Calculations with B3PW91 in PySCF 2.15.1 are carried out at several values of the pressure until the minimum direct gap of Te2C (P4_2/mnm) lies within 0.030 eV of 2.258 eV. All structures used here had first been relaxed with HSE06+D3. Runs can be performed only at 0, 0.5, 1, 1.5 and 2 GPa.

At 1 GPa, the starting point, the result is 2.537 eV.

The result lies above the target. To learn which way to go, a second calculation is made at 0 GPa, giving 2.866 eV.

The straight line through the two most recent results meets the target at about 1.85 GPa. The nearest possible setting is 2 GPa, and it gives 2.273 eV.

The result meets the target within the tolerance, and the search stops here, after three runs.

The following table gives every run, in the sequence in which it was performed.

```
pressure (GPa)  minimum direct gap (eV)
1                                 2.537
0                                 2.866
2                                 2.273
```